The aim is to identify, among 10 crystals that contain tin, one whose bulk modulus equals 26.47 GPa within 3.00 GPa. Each candidate is calculated separately in UPET 0.3.1 using PET-MAD-S 1.6. Previous calculations give the following values of the mean nearest-neighbour distance for the candidates.

```
candidate              mean nearest-neighbour distance (Å)
Si5SnC6 (P3m1)                                       1.898
Sn5C3 (Pmm2)                                         2.283
RuSn2 (I4/mcm)                                       2.785
Si3Ge4SnPbC (Cm)                                     2.286
Si4GeSn5 (R3m)                                       2.563
Ge4Sn2Pb3C (R3m)                                     2.562
KInSn (half-Heusler)                                 3.199
ScCuSn (half-Heusler)                                2.683
SiGeSn2 (P-4m2)                                      2.626
SiGeSn6 (P-4m2)                                      2.710
```

Among crystals that contain tin, earlier results indicate that a larger mean nearest-neighbour distance mostly goes with a lower bulk modulus. The choice of candidates follows this trend.

Si5SnC6 is taken as the starting candidate, and its bulk modulus is found to be 195.68 GPa. Too high, so KInSn is tried next, with a larger mean nearest-neighbour distance of 3.199 Å. Its result is 26.39 GPa. This lies within the tolerance around the target of 26.47 GPa, so this crystal is the one sought. The search required two runs.